The aim is to find which of 11 films that contain phosphorus has an ionisation energy of 5.2 eV, within 0.1 eV. The ionisation energy is calculated for one candidate at a time with r2SCAN+rVV10 in the unnamed plane-wave code.

For each candidate, the mean nearest-neighbour distance has been determined in earlier calculations:

| candidate | crystal structure | film | mean nearest-neighbour distance (Å) |
|---|---|---|---|
| YPO4(110) | I4_1/amd | 4.9 Å | 1.6636 |
| CoP2(010) | P2_1/c | 11.1 Å | 2.1649 |
| AlGa3PN3(010) | Cm | 5.0 Å | 1.9243 |
| In3SbAsP(100) | Imm2 | 8.7 Å | 2.6146 |
| ZnSnAsP(010) | Cc | 12.2 Å | 2.4139 |
| Li3PS4(100) | I-42m | 8.3 Å | 2.1530 |
| Al4SbAsP2(11-20) | R3m | 10.0 Å | 2.3928 |
| Al5As3P2(11-20) | R3m | 8.0 Å | 2.3780 |
| Al2PN(11-20) | P3m1 | 7.0 Å | 1.9558 |
| AlGaIn3P5(010) | Cm | 6.0 Å | 2.4067 |
| Ga3As2P(100) | I-4m2 | 4.0 Å | 2.3364 |

Previous results for films that contain phosphorus show mean nearest-neighbour distance and ionisation energy varying in opposite directions in most cases, those with a larger mean nearest-neighbour distance having a lower ionisation energy. This was used to direct the search.

The first candidate is Ga3As2P(100), with a calculated ionisation energy of 5.5 eV. The value exceeds the target. The next candidate therefore has a larger mean nearest-neighbour distance: ZnSnAsP(010), at 2.4139 Å, which gives 5.2 eV. This crystal is therefore the one sought.